At which thickness of a film with (11-20) faces does the electron affinity of ZnCdSe2 (R3m) reach 4.24 eV, within 0.04 eV? Calculations with r2SCAN in the unnamed code are used to answer this. Before these calculations, all structures were relaxed with PBE. Calculations are available at 4.2, 8.4, 12.6 and 16.8 Å and at no other settings.

Starting at 8.4 Å gives a value of 4.06 eV. This is too low. Since a single run does not show in which direction to move, a second run is made at 4.2 Å. It gives 3.60 eV. The value moved away from the target. A run at 16.8 Å, on the other side, yields 4.34 eV. The runs at 8.4 Å and 16.8 Å fall on either side of the target. Accordingly, the next run is placed at 12.6 Å, and it yields 4.23 eV. Here the result agrees with the target of 4.24 eV to within the tolerance, and the search closes after four runs.